**Search among crystals that contain aluminium for a target Young's modulus**

The Young's modulus of 9 crystals that contain aluminium is calculated one by one with PBEsol in VASP 6.6.1 until one comes to 356.7 GPa within 10.0 GPa.

For each candidate, the formation energy is known from earlier calculations:

<table>
<tr><th>candidate</th><th>formation energy (eV/atom)</th></tr>
<tr><td>Sc2AlGa3N6 (P2/m)</td><td>-0.944</td></tr>
<tr><td>BaAlPb (P-6m2)</td><td>-0.345</td></tr>
<tr><td>Al2In2SeS3 (Pm)</td><td>-0.641</td></tr>
<tr><td>Al4Ni3Pt (Im-3m)</td><td>-0.731</td></tr>
<tr><td>Al2Ga2AsP3 (Amm2)</td><td>-0.450</td></tr>
<tr><td>Al3Pt (P-6m2)</td><td>-0.391</td></tr>
<tr><td>Al2CuPt (P2/m)</td><td>-0.488</td></tr>
<tr><td>Sc4AlInN6 (Cmmm)</td><td>-1.504</td></tr>
<tr><td>AlGa3Ir4 (Im-3m)</td><td>-0.533</td></tr>
</table>

Earlier results for crystals that contain aluminium show that those with a higher formation energy mostly have a lower Young's modulus. This trend guides the choice of candidates, and it applies only to crystals that contain aluminium.

The first candidate is AlGa3Ir4, with a Young's modulus of 176.8 GPa. This is too low, so a crystal with a lower formation energy is next: Sc2AlGa3N6, with -0.944 eV/atom. It gives 333.4 GPa. The next candidate, Sc4AlInN6, has a lower formation energy of -1.504 eV/atom and gives 361.5 GPa. The value lies within the tolerance, so this crystal is the answer to the search.